Using SevenNet-l3i5 in SevenNet, I search for the strain along [0001] under uniaxial stress that gives TiCo6SiGe5 (P6mm) a transverse strain of 0.26 %, with a tolerance of 0.05 %. The available settings are -1.5, -0.75, +0.75 and +1.5 %. I cannot run the calculation at any other value.

At -1.5 %, the first calculation yields 0.47 %. So far the result has been too high. A crystal that is stretched in one direction usually shrinks across it, which is why I chose -0.75 % for the next run. The result was 0.23 %. That is within the tolerance, so the search stops here.